**Selection of a crystal by band gap from crystals that contain scandium**

Which of 9 crystals that contain scandium comes to a band gap of 4.212 eV, within 0.200 eV, was determined through successive r2SCAN calculations in VASP 6.6.1, one candidate per run. The candidates and their mean nearest-neighbour distance, as known from earlier calculations, are set out below.

```
candidate             mean nearest-neighbour distance (Å)
Sc6GaTe2 (P-62m)                                   2.8807
ScAlCd4O7 (P6_3/mmc)                               2.0806
YScIn2N4 (P4mm)                                    2.2707
YScTa2O8 (C2)                                      1.9560
ScCd (CsCl type)                                   3.0542
LuYSc2O6 (R32)                                     2.0993
Sc2ZnGa (P4/mmm)                                   2.8875
ScInTe2 (R-3m)                                     3.0615
La2ScAlO6 (C2/m)                                   2.0247
```

The choice was guided by earlier results for crystals that contain scandium, in which a larger mean nearest-neighbour distance usually accompanied a smaller band gap.

Starting with ScAlCd4O7, the calculation gives a band gap of 0.723 eV. As the value is below the target, YScTa2O8 is chosen next for its smaller mean nearest-neighbour distance of 1.9560 Å, and it gives 4.308 eV. Its result meets the target of 4.212 eV within the tolerance, which identifies it as the crystal sought.